To identify which of 11 crystals of space group P6_3/mmc had a band gap of 1.5 eV within 0.1 eV, the candidates were calculated individually with WC in GPAW 26.7.0. Before these calculations, the structures were relaxed with PBEsol. The mean atomic mass of each candidate was already known and is listed in the following table.

```
candidate,mean atomic mass (u)
CuScO2,35
FeMoSn,90
Ti3GeC2,40
LiGaSb,66
InAu2,170
ScAlO3,24
InCuO2,53
GaCuO2,41
GaInO3,47
AlCuO2,31
Hf2AsP,116
```

Earlier work on crystals of space group P6_3/mmc had shown a general tendency for a higher mean atomic mass to accompany a smaller band gap, and the search followed this tendency.

For InAu2, the first candidate, the calculated band gap was 0.0 eV. As the value fell short of the target, the next candidate was Hf2AsP, whose mean atomic mass was lower at 116 u. The result was 0.0 eV. The value lay below the target, so the search moved to a lower mean atomic mass. For GaInO3, with 47 u, the calculation gave 1.5 eV. The value agreed with the target of 1.5 eV, so this crystal was taken as the one sought.